It is to be determined at which share of S replaced by Te a mean nearest-neighbour distance of 2.9796 Å ± 0.0200 Å is obtained for SrS (rock salt). PBEsol calculations are run in Quantum ESPRESSO 7.5 for this. Only the settings 0, 25, 50, 75 and 100 % can be used for the runs.

The first run is made at 75 %, and 3.2368 Å is obtained. This is too high, and with one run it is not yet known which way to go. A second run is made at 50 %, giving 3.1616 Å. The search is continued in the same direction, to 0 %. This gives 2.9842 Å. Since the tolerance is satisfied, the search stops at this point, after three runs.